Biaxial strain in the (0001) plane and the strain normal to the plane of AlMo3C2 (P6_3/mmc)

This section asks one question. What biaxial strain in the (0001) plane gives AlMo3C2 (P6_3/mmc) a strain normal to the plane of 2.30 %, within 0.20 %? Runs with r2SCAN in the unnamed plane-wave code settle it. We can compute results at -2.4, -1.2, +1.2 and +2.4 %, and at no other setting.

First, a run at +2.4 %. It gives −2.00 %.

The current result is too low. Because a crystal that is stretched in a plane usually gets thinner across it, the search turned to −1.2 %, which gave 1.08 %.

A linear estimate from the last two runs points to about −2.6 %. We run the closest setting, −2.4 %, and get 2.19 %.

The result lies within the tolerance. No further runs are needed.

The following table gives every run, in the order of calculation.

| strain (%) | normal strain (%) |
|---|---|
| 2.4 | −2.00 |
| −1.2 | 1.08 |
| −2.4 | 2.19 |